## Finding the strain along [1-100] under uniaxial stress at which Li2TaNbO6 (R-3) attains a chosen mean nearest-neighbour distance

The aim here is to find at which strain along [1-100] under uniaxial stress the mean nearest-neighbour distance of Li2TaNbO6 (R-3) comes to 2.0083 Å, within 0.0005 Å. I answer this with SevenNet-0 calculations in SevenNet. Calculations can be carried out only at the following settings: -2, -1, 0, +1 and +2 %.

I began at 0 % and obtained 2.0058 Å. The value obtained so far was too low. Since stretching a crystal usually moves its atoms apart, I chose +1 % as the next setting, which gave 2.0071 Å. The last two runs, joined by a straight line, point to about +1.9 %. At +2 %, the closest available setting, I obtained 2.0084 Å. I consider the search complete at +2 %, where I obtain 2.0084 Å. In all, it required three runs.